The aim is to find the biaxial strain in the (001) plane that brings the effective electron mass of ZrTi3O8 (Pm) to 1.80 mₑ, to within 0.03 mₑ. Calculations use r2SCAN+D3(BJ)-ATM in the unnamed plane-wave code. Geometries were relaxed with r2SCAN before the runs reported here. Only the settings -2.4, -1.6, -0.8 and 0 % are available for runs.

We start at 0 % and obtain 1.69 mₑ. Since the opening run used a limiting setting and its value was too low, only one side is left to try. Running −1.6 % next gives 1.97 mₑ. A straight line through the last two runs reaches the target at about −0.63 %. The nearest available setting is −0.8 %, which gives 1.79 mₑ. That is close enough to the target of 1.80 mₑ, and the search stops here.